For Li2SnO3 (Cmc2_1), we search for the share of O replaced by S that gives a density of 3.111 g/cm³ within 0.060 g/cm³. The runs use MACE-MPA-0+D3(BJ) in MACE. Calculations are available only at 0, 16.7, 66.7, 83.3 and 100 %.

We start at 0 %. This gives 4.194 g/cm³. The search began at an end of the available settings. That result exceeds the target. The next candidate is 16.7 %, on the only side left. It yields 3.949 g/cm³. A straight line through the last two points meets the target near 74 %. We take 66.7 %, the nearest setting, which gives 3.300 g/cm³. A linear estimate from the last two runs gives about 81 %. We run at 83.3 %, the closest setting, and obtain 3.129 g/cm³. It matches the target of 3.111 g/cm³ within the tolerance. No further runs are needed.